The question here is which of 11 crystals with the rock-salt structure has an elastic constant C12 of 44.0 GPa, within 4.0 GPa. We calculate the elastic constant C12 for one candidate at a time with AM05 in SIESTA 5.4.2. From previous calculations, we already know the volume per atom of every candidate. They are listed below.

| candidate | volume per atom (Å³) |
|---|---|
| BaO | 21.23 |
| PbSe | 29.36 |
| HfN | 11.41 |
| PbO | 17.81 |
| TaB | 11.81 |
| PbS | 26.40 |
| KH | 23.11 |
| KCl | 32.21 |
| TaGe | 17.64 |
| HfC | 12.20 |
| NaH | 14.22 |

Earlier results for crystals with the rock-salt structure show that those with a larger volume per atom mostly have a lower elastic constant C12. We use that to pick the next candidate.

Our first calculation is for PbS. The result is 14.3 GPa. The result is below the target, so we move to a smaller volume per atom and try BaO, at 21.23 Å³. It gives 44.3 GPa. So this crystal matches within the tolerance, and the search stops here.